## CdO (rock salt): finding the share of Cd replaced by Zn that gives a target shear modulus

At which share of Cd replaced by Zn does the shear modulus of CdO (rock salt) come to 75 GPa, within 1 GPa? This is determined here by calculations with r2SCAN, carried out in the unnamed code. Runs can be performed at 0, 25, 50, 75 and 100 %, and at no settings in between.

Starting from 50 %, the first result is 60 GPa. This is too low, and a single run does not show which direction to go, so a second run is made at 25 %. It gives 57 GPa. Since the change was in the wrong direction, the next calculation goes to the other side, to 75 %, and gives 66 GPa. Since the change was in the right direction but too small, the next calculation goes further, to 100 %, and gives 75 GPa. The result lies within the tolerance, and the search is complete after four runs.